Finding the strain along [11-20] under uniaxial stress at which GeTe (R3m) reaches a target mean nearest-neighbour distance

The goal is to find the strain along [11-20] under uniaxial stress that brings the mean nearest-neighbour distance of GeTe (R3m) to 2.8259 Å, with a tolerance of 0.0005 Å. Each run is a PET-MAD-S 1.6 calculation in UPET. The available runs cover 0, +0.5, +1 and +1.5 %, and no other settings.

Our first run is at +0.5 %. The result is 2.8209 Å. The result is too low, but a single run cannot tell us which way to move. A second run at +1 % gives 2.8183 Å. The result moved away from the target, so we switch sides and calculate at 0 %. It gives 2.8260 Å. The result is within the tolerance, and the search is finished after three runs. By interpolation, the setting for exactly 2.8259 Å is about +0.010 %.